The question is at which pressure the density of K2Sr8Si3S5 (Fmm2) reaches 3.32 g/cm³, within 0.01 g/cm³. It is answered by r2SCAN calculations in VASP. Only the settings 0, 0.5, 1 and 1.5 GPa can be used for the runs.

At 0 GPa, a value of 3.13 g/cm³ is found in the first run. Because pressure raises the density, a value that is too low indicates on which side the next setting should lie. The setting 1 GPa was taken and yielded 3.26 g/cm³. The linear estimate from the last two runs is about 1.46 GPa. At 1.5 GPa, the closest setting available, 3.31 g/cm³ is obtained. The target of 3.32 g/cm³ is reached within the tolerance. No further settings were tried.

For reference, all runs are collected below in the order in which they were made.

```
pressure (GPa)  density (g/cm³)
0                          3.13
1                          3.26
1.5                        3.31
```